**Candidates among films that contain titanium for a specified density of states near the Fermi level**

Question: which of 13 films that contain titanium reaches a density of states near the Fermi level of 0.96 states/eV per atom, within 0.04 states/eV per atom? I compute candidates one by one using r2SCAN in the unnamed code. For each candidate, the mean nearest-neighbour distance is already known from earlier calculations:

```
candidate,crystal structure,film,mean nearest-neighbour distance (Å)
Hf3TiC2N2(110),P4mm,4.5 Å,2.14
TiTaSi2Ge2(100),C2,4.2 Å,2.52
HfTi2CN2(110),I4/mmm,6.6 Å,2.10
TiTaC2(110),P4/mmm,8.8 Å,2.13
Ti6CN5(001),Cmmm,12.8 Å,2.08
HfTi4N4(001),I4/m,8.4 Å,2.05
TiVC2(110),P4/mmm,6.3 Å,2.06
Ti2Pd(101),I4/mmm,5.9 Å,2.68
TiSi(001),Pnma,9.9 Å,2.46
Ti2AlGa(110),Pmmm,11.6 Å,2.77
TiWSi2(010),–,"8 Å, W at the surface",2.64
LaTiO3(100),Pnma,11.2 Å,2.05
Ti3Sn(10-10),P6_3/mmc,15.2 Å,2.87
```

Within films that contain titanium, earlier results link a larger mean nearest-neighbour distance to a higher density of states near the Fermi level in most cases. I let this steer the search.

Starting with TiTaC2(110), I obtain 0.24 states/eV per atom. Since the value falls short, I move to a larger mean nearest-neighbour distance and choose Ti2AlGa(110) (2.77 Å). The result is 0.94 states/eV per atom. The result is close enough to 0.96 states/eV per atom. I take this crystal as the answer.